Worked exercise: searching crystals with the rock-salt structure for a given Fermi velocity

Our target is a Fermi velocity of 10.228 ×10⁵ m/s, with a tolerance of 0.200 ×10⁵ m/s. The candidates are 8 crystals with the rock-salt structure. We compute their Fermi velocities one by one with vdW-DF-cx in VASP 6.6.1.

The table lists the mean nearest-neighbour distance of each candidate. These values come from earlier calculations.

| candidate | mean nearest-neighbour distance (Å) |
|---|---|
| InTe | 3.0928 |
| VC | 2.0682 |
| TaC | 2.2277 |
| CoO | 2.0812 |
| SiSn | 2.8058 |
| NbC | 2.2416 |
| ScBi | 2.9779 |
| ZrN | 2.2826 |

Earlier results give us a guide for crystals with the rock-salt structure. The mean nearest-neighbour distance and the Fermi velocity mostly rise together in them. So a larger mean nearest-neighbour distance points to a higher Fermi velocity.

The first candidate is NbC. Its Fermi velocity comes out as 7.944 ×10⁵ m/s.

The last result lies below the target. We pick ZrN, since its mean nearest-neighbour distance of 2.2826 Å is larger. Its result is 10.194 ×10⁵ m/s.

The result agrees with the target 10.228 ×10⁵ m/s within the tolerance. The search ends with this crystal after two runs.